### Dependence of the minimum direct gap of MgTe (NiAs type) on thickness of a film with (10-10) faces

Target: a minimum direct gap of 1.427 eV ± 0.030 eV for MgTe (NiAs type). Setting varied: thickness of a film with (10-10) faces. Method: PBEsol in the unnamed code. Runs are available only at 7.2, 10.9, 14.5 and 18.1 Å.

The search starts at 10.9 Å, where the value is 1.627 eV. This is too high, and one run does not show which way to go, so a second run is made at 18.1 Å. It gives 1.418 eV. This meets the target of 1.427 eV within the allowed deviation. No further runs are needed.